Target: a density of 3.1 g/cm³ ± 0.1 g/cm³. Candidates: 13 crystals that contain sodium. Method: PBE, VASP 6.6.1, one candidate per run. Already available for all candidates is the mean atomic mass, tabulated below.

```
candidate          structure  mean atomic mass (u)
Na2RuO3                 C2/m                 32.51
NaBe2BO3F2               R32                 15.31
Rb2NaCrF6              Fm-3m                 35.99
Na2P2Te3S3                Cm                 58.69
NaAg2            cubic Laves                 79.58
Cs2Na2TeS               P4mm                 78.58
KNa7B4O10                 P1                 18.33
NaMnF3      cubic perovskite                 26.98
NaLi2AgSe2             P-4m2                 50.45
Na2TaNbO6             P4/mmm                 41.58
Na4ZrCO6                  C2                 24.27
NaSb                   Fd-3m                 72.38
NaSmS2                P4/mmm                 59.37
```

The choice is guided by earlier results for crystals that contain sodium: in most of them, a higher mean atomic mass is accompanied by a higher density.

The first candidate is NaSb, and its density comes out at 4.3 g/cm³.

Since the value lies above the target, NaLi2AgSe2 is chosen for its lower mean atomic mass of 50.45 u. Its result is 3.9 g/cm³.

The result exceeds the target. The next candidate therefore has a lower mean atomic mass: Na2RuO3 (32.51 u), which gives 4.7 g/cm³.

The outcome for Na2RuO3 runs counter to the expected tendency. Clearly more than the mean atomic mass matters here. The search is continued. Since the value lies above the target, KNa7B4O10 is chosen for its lower mean atomic mass of 18.33 u. Its result is 2.5 g/cm³.

Joining the two latest results by a straight line places the target near a mean atomic mass of 22.20 u. Na4ZrCO6, with 24.27 u, is the nearest remaining candidate and yields 2.7 g/cm³.

Too low. Moving to a higher mean atomic mass, the search takes NaMnF3, whose mean atomic mass is 26.98 u, and obtains 3.0 g/cm³.

This crystal is therefore the one sought, and no further candidates are examined.